Goal: find the thickness of a film with (001) faces that brings the work function of W2Mo (I4/mmm) to 4.405 eV, give or take 0.002 eV. Method: optB88-vdW, code: VASP. Only 4.7, 9.5, 14.2 and 18.9 Å are available as settings for a run.

Our first setting is 18.9 Å. It gives 4.401 eV. With the first run at an end of the range and its value too low, there is just one side left to search. Next in line is 14.2 Å, giving 4.406 eV. That is within the tolerance, so the search ends here.